# Target strain normal to the plane of K2HBrO (P2_1/m) and the corresponding biaxial strain in the (010) plane

A strain normal to the plane of -0.494 %, within 0.100 %, was sought for K2HBrO (P2_1/m) by varying the biaxial strain in the (010) plane. All runs were performed with PBEsol in VASP. Runs are restricted to the settings -1.6, -0.8, +0.8 and +1.6 %.

The first run, at -0.8 %, gave 0.518 %. The result up to this point was too high. This, together with the fact that a crystal that is stretched in a plane usually gets thinner across it, led to +1.6 % being calculated next, and -0.972 % was obtained. By a linear estimate, the target is reached at about +0.83 %. The run at the nearest setting, +0.8 %, yielded -0.498 %. This result is within the tolerance, so the search was concluded.